MgZnO2 (C2/m): strain along [010] under uniaxial stress required for a given minimum optical phonon frequency

The question was at which strain along [010] under uniaxial stress the minimum optical phonon frequency of MgZnO2 (C2/m) would be 120 cm⁻¹, with a tolerance of 1 cm⁻¹. It was answered by runs with r2SCAN in the unnamed code. At no setting other than 0, +1, +2 and +3 % was a run possible.

The search began at +2 %, where the calculation gave 123 cm⁻¹. With the result too high and no direction yet known, the next run was placed at +1 %. It gave 127 cm⁻¹.

From the last two runs, a linear estimate placed the target at roughly +2.8 %. The nearest setting available was +3 %, which gave 120 cm⁻¹. The target of 120 cm⁻¹ was thereby met within the tolerance, and the search ended after three runs.

The runs were entered in the following table in the order in which they were performed.

\begin{tabular}{lr}
\hline
strain (\%) & min. optical phonon at Γ (cm⁻¹) \\
\hline
2 & 123 \\
1 & 127 \\
3 & 120 \\
\hline
\end{tabular}